## Search over share of In replaced by Al for a target mean nearest-neighbour distance in InS (Pnnm)

We look for the share of In replaced by Al that gives InS (Pnnm) a mean nearest-neighbour distance of 2.318 Å, to within 0.007 Å, using PBEsol in VASP. The only settings we can calculate are 0, 25, 50, 75 and 100 %.

Starting point 75 %. Result: 2.335 Å. Above target, direction unknown. Second run at 50 %: 2.354 Å. Drawing a straight line through the last two points puts the target near 97 %. At 100 %, the nearest option, we obtain 2.298 Å. The target of 2.318 Å lies between the results for 75 % and 100 %, which are neighbouring settings, but neither result falls within the tolerance. The closest is 75 %, with 2.335 Å. A straight line between the two results reaches the target at about 86 %. The search ends without a match.